Finding the biaxial strain in the (001) plane that gives ZrO2 (I4_1/amd) a chosen minimum direct gap

This page records a search for the biaxial strain in the (001) plane at which the minimum direct gap of ZrO2 (I4_1/amd) comes to 5.72 eV, with a tolerance of 0.03 eV. All runs use G0W0@PBE in VASP. The geometries used here come from an earlier relaxation with PBEsol. Any answer must be taken from the settings that can actually be run, which are -1.5, 0, +1.5 and +3 %.

The first run, at 0 %, gives 5.89 eV. This is above the target. With only one point, the direction is not yet clear, so we try +1.5 % next, which gives 5.71 eV. The result lies within the tolerance, which ends the search after two runs.